We calculate the formation energy of 11 crystals that contain germanium one by one with PBEsol in ABINIT 10.8.3 until one reaches −2.6089 eV/atom within 0.1000 eV/atom.

For each candidate, the volume per atom is already known from earlier calculations:

| candidate | structure | volume per atom (Å³) |
|---|---|---|
| ZnAg2GeTe4 | I-4 | 29.7 |
| ZnAu2GeTe4 | I-4 | 29.4 |
| SiGeS4 | I-4 | 22.6 |
| GeBi2Se4 | I-4m2 | 26.9 |
| Zr2HfGeO8 | P2/m | 11.8 |
| ZnCu2GeTe4 | I-4 | 26.6 |
| ZrHfGe2O8 | I-4 | 10.3 |
| Ge3N4 | P6_3/m | 12.4 |
| ZrGeO4 | P4/nbm | 10.2 |
| GeO2 | I4_1/amd | 10.5 |
| Sc2GeTe4 | Cmme | 28.0 |

Among crystals that contain germanium, a larger volume per atom mostly goes with a higher formation energy, according to earlier results. The search uses this to pick the next candidate.

The first candidate is ZnCu2GeTe4, and its formation energy comes out as −0.1338 eV/atom.

We continue with ZrGeO4, whose volume per atom is smaller at 10.2 Å³, because the last result is too high. This yields −2.6157 eV/atom.

The result matches the target within the tolerance, which identifies this crystal as the one sought.